**Minimum direct gap screening across crystals of three elements**

Calculations with PBEsol+D3(BJ) in SIESTA, done one candidate at a time, were used to find which of 10 crystals of three elements has a minimum direct gap of 2.66 eV, within 0.10 eV. All calculations use structures relaxed previously with HSE06.

Known beforehand for each candidate is its mean atomic mass:

| candidate | structure | mean atomic mass (u) |
|---|---|---|
| KTlO | C2/m | 86.49 |
| AlB2N3 | P-4m2 | 15.10 |
| LaAlO3 | R-3c | 42.78 |
| ZnSiAs2 | I-42d | 60.83 |
| In4AsP3 | R3m | 78.39 |
| InCuTe2 | I-42d | 108.39 |
| Si3Sn3N8 | Pm | 39.46 |
| ZnSnO3 | R3c | 46.42 |
| AlAgS2 | I-42d | 49.74 |
| GeSiC2 | P3m1 | 31.18 |

For crystals of three elements, previous results show a trend: higher mean atomic mass, mostly smaller minimum direct gap. The choice of candidates follows it. In4AsP3 first: 0.28 eV. Below target, so the next candidate has a lower mean atomic mass: GeSiC2 at 31.18 u. It gives 3.18 eV. From a straight-line estimate the target should lie at a mean atomic mass of about 39.65 u. Next is Si3Sn3N8 (39.46 u), giving 1.78 eV. Nothing found. Going by the data collected and the rule the search follows, the window for mean atomic mass is 31.18 u to 39.46 u, and no remaining candidate sits inside it. The nearest value came from GeSiC2: 3.18 eV.